# Finding the number of layers at which MoSe2 (P6_3/mmc) reaches the wanted ionisation energy

We look for the number of layers at which MoSe2 (P6_3/mmc) has an ionisation energy of 5.408 eV, within 0.010 eV. All runs use HSEsol in VASP 6.6.1. The crystal structures were relaxed beforehand with PBE+D3(BJ). Only the settings 1, 2, 3 and 4 layers are available for runs.

Run 1 at 2 layers gives 5.541 eV. The value is too high, but a single run cannot tell which way to move. At 3 layers we get 5.442 eV. The last step went the right way but not far enough, so the next run is at 4 layers, further on. It gives 5.407 eV. The result meets the target of 5.408 eV within tolerance, and the search is complete.